A minimum direct gap of 1.8 eV, within 0.1 eV, is looked for among 10 sheets that contain sulfur. Candidates are calculated singly with rev-vdW-DF2 in VASP 6.6.1. Values of mean nearest-neighbour distance, known for each candidate from previous calculations, are summarised in the following table.

| candidate | form | mean nearest-neighbour distance (Å) |
|---|---|---|
| Bi2S3 | parallel, S over Bi | 2.789 |
| GaS | parallel, S over S | 2.347 |
| W2Se3S | 2 layers | 2.478 |
| Sb4Te4SeS | 2 layers | 2.913 |
| ZnSnSeS | 3 layers | 2.504 |
| WMoSe2S2 | 2 layers | 2.455 |
| WMoTe3S | single layer | 2.573 |
| PtSeS | 4 layers | 2.457 |
| WS2 | 5 layers | 2.416 |
| GeSnS2 | 3 layers | 2.507 |

For sheets that contain sulfur, earlier results indicate that the minimum direct gap is mostly smaller when the mean nearest-neighbour distance is larger. This trend was applied when selecting candidates.

For W2Se3S, the first candidate, a minimum direct gap of 1.5 eV is calculated. The result is below the target. WS2, whose mean nearest-neighbour distance is smaller (2.416 Å), is calculated next, and 1.8 eV is obtained. The target of 1.8 eV is met within the tolerance, so this crystal is the one that was looked for.